Using SevenNet-l3i5 in SevenNet 0.13.0, candidates from 12 films that contain gallium are calculated in turn to find a surface energy of 0.910 J/m², within 0.040 J/m². Mean nearest-neighbour distance of each candidate, from earlier calculations:

<table>
<tr><th>candidate</th><th>crystal structure</th><th>film</th><th>mean nearest-neighbour distance (Å)</th></tr>
<tr><td>Al4GaCo5(110)</td><td>P4/mmm</td><td>8.0 Å</td><td>2.4244</td></tr>
<tr><td>NaLiGa2Te4(100)</td><td>I-4</td><td>16.9 Å</td><td>2.6954</td></tr>
<tr><td>GaIn2As2N(100)</td><td>Imm2</td><td>7.8 Å</td><td>2.1837</td></tr>
<tr><td>InGaZnO4(11-20)</td><td>R3m</td><td>6.6 Å</td><td>1.9598</td></tr>
<tr><td>AlGaTeO6(100)</td><td>P-42_1m</td><td>4.6 Å</td><td>1.8195</td></tr>
<tr><td>LiGaO2(001)</td><td>P4_12_12</td><td>8.0 Å</td><td>1.8492</td></tr>
<tr><td>Ga2InSb2As(11-20)</td><td>P3m1</td><td>8.8 Å</td><td>2.6038</td></tr>
<tr><td>GaInSb2(11-20)</td><td>P3m1</td><td>8.9 Å</td><td>2.7135</td></tr>
<tr><td>GaMo4Se8(001)</td><td>F-43m</td><td>15.2 Å</td><td>2.4725</td></tr>
<tr><td>Ga2O3(001)</td><td>C2/m</td><td>22.9 Å</td><td>1.8756</td></tr>
<tr><td>Al2Ga3As2P3(100)</td><td>Imm2</td><td>7.8 Å</td><td>2.3720</td></tr>
<tr><td>GaTlAsP(11-20)</td><td>R3m</td><td>4.1 Å</td><td>2.4247</td></tr>
</table>

Earlier results for films that contain gallium show that those with a larger mean nearest-neighbour distance mostly have a lower surface energy. This guides the choice. First candidate: Al2Ga3As2P3(100), with a surface energy of 0.713 J/m². That is below the target, so the next candidate should have a smaller mean nearest-neighbour distance: GaIn2As2N(100), whose mean nearest-neighbour distance is 2.1837 Å. It gives 0.268 J/m². The result for GaIn2As2N(100) moved away from the target, against the rule of thumb, so the mean nearest-neighbour distance is not all that counts. The search goes on. To raise the result, the next crystal has a smaller mean nearest-neighbour distance: AlGaTeO6(100), at 1.8195 Å. Its calculation gives 0.901 J/m². That matches the target of 0.910 J/m² within the tolerance. Search done after three runs.